The question here is which strain along [110] under uniaxial stress brings the volume per atom of ZnCd3Te4 (P-43m) to 31.245 Å³ within 0.020 Å³. It is answered with LDA calculations in VASP. At settings other than -3.6, -2.4, -1.2 and 0 %, no runs could be done.

A first run at 0 % results in 31.516 Å³. Up to this point the value was too high. It is known that stretching a crystal usually gives it more volume, so the search moved to -1.2 % and obtained 31.385 Å³.

From a straight line through the last two runs, the target should be reached near -2.5 %. The run at -2.4 %, the nearest available setting, gives 31.247 Å³. The result lies close enough to 31.245 Å³ to count as a match, and the search stopped here.